The aim of this search is to find the biaxial strain in the (001) plane at which the volume per atom of BaMn2As2 (I4/mmm) reaches 21.463 Å³, within 0.020 Å³. Each run is a CHGNet 0.3.0 calculation in the chgnet package. Runs are available only at the following settings: -1, -0.5, 0, +0.5 and +1 %.

A first run is made at -1 %. It gives 21.413 Å³.

Because stretching a crystal usually gives it more volume, and the value so far is too low, the workflow moves to -0.5 %. This run gives 21.521 Å³. No available setting meets the tolerance. The neighbouring settings -1 % and -0.5 % give results on either side of 21.463 Å³, and of the two, -1 % comes closest with 21.413 Å³. Interpolating linearly between them places the target near -0.77 %.